### Search among crystals of four elements for a target maximum zone-centre phonon frequency without LO shift

Goal: find among 9 crystals of four elements a crystal whose maximum zone-centre phonon frequency without LO shift is 455.2 cm⁻¹, within 4.0 cm⁻¹. Each candidate was calculated separately with GFN1-xTB in tblite 0.8.0. From earlier calculations we had the following values of volume per atom for the candidates.

```
candidate          volume per atom (Å³)
Ga3In3AsP5 (P3m1)                24.379
GaIn3AsN3 (Amm2)                 18.108
InB5As3N3 (Cm)                   11.753
Al4SbAs2P (P3m1)                 22.378
Al6GaAs6N (Imm2)                 20.142
Ga4SbAs2P (Cm)                   24.761
Al2Ga2SbP3 (Pm)                  22.924
AlGa2As2P (I-4m2)                22.674
Al3GaInAs5 (R3m)                 22.954
```

The choice followed earlier results for crystals of four elements, in which a larger volume per atom was mostly accompanied by a lower maximum zone-centre phonon frequency without LO shift.

First calculated was Al3GaInAs5, with a maximum zone-centre phonon frequency without LO shift of 359.6 cm⁻¹. This was too low, so a crystal with a smaller volume per atom came next: Al4SbAs2P, whose volume per atom is 22.378 Å³. It gave 453.6 cm⁻¹. The result was within the tolerance, and the search ended with this crystal.